We search 12 films with (110) faces that contain arsenic for an electron affinity of 3.82 eV, within 0.03 eV, calculating one candidate after another with PBEsol as implemented in the unnamed plane-wave code. For reference, the following table lists the mean nearest-neighbour distance of each candidate, taken from earlier calculations.

| candidate | crystal structure | film | mean nearest-neighbour distance (Å) |
|---|---|---|---|
| In5Sb2As3(110) | – | 11 Å, Sb at the surface | 2.64 |
| Al7As5P2(110) | – | 14 Å, P at the surface | 2.41 |
| Cd2Ge2As3P(110) | – | 8 Å, P at the surface | 2.42 |
| Mn2As2O7(110) | C2/m | 10.4 Å | 1.77 |
| Ga3Sb2As(110) | Cmc2_1 | 8.3 Å | 2.49 |
| AlAs(110) | zinc blende | 18.1 Å | 2.44 |
| GaAlAs2(110) | I-42d | 14.0 Å | 2.44 |
| Cd2Ge2As3N(110) | – | 8 Å, N at the surface | 2.21 |
| Sr2ZnAsP(110) | Cmc2_1 | 12.2 Å | 2.61 |
| InAs(110) | – | 9 Å, As at the surface | 2.62 |
| BeSnAs2(110) | I-42d | 15.8 Å | 2.33 |
| Ga3AsN2(110) | Cmc2_1 | 10.3 Å | 2.01 |

For films with (110) faces that contain arsenic, a larger mean nearest-neighbour distance has mostly gone along with a smaller electron affinity in earlier results. That trend guides which candidate to try.

1. The search opens with Sr2ZnAsP(110), and its electron affinity is 2.01 eV.
2. That is too low, so we turn to a crystal with a smaller mean nearest-neighbour distance: Ga3AsN2(110), whose mean nearest-neighbour distance is 2.01 Å. It gives 4.25 eV.
3. A straight line through the last two results puts the target at a mean nearest-neighbour distance of about 2.13 Å. Of the remaining candidates, Cd2Ge2As3N(110) (2.21 Å) comes closest, and it gives 4.44 eV.
4. Here the trend fails: Cd2Ge2As3N(110) lands further from the target, so factors other than the mean nearest-neighbour distance must play a part. The search goes on. With the result above the target, we try AlAs(110), whose mean nearest-neighbour distance of 2.44 Å is larger. Its result is 4.50 eV.
5. This moves away from the target despite the rule of thumb, a reminder that the mean nearest-neighbour distance is only a rough guide. We continue with AlAs(110) set aside. Since the result is above the target, the next candidate should have a larger mean nearest-neighbour distance. We pick Ga3Sb2As(110) (2.49 Å), which gives 3.81 eV.

This is the crystal we were looking for, so the search stops here.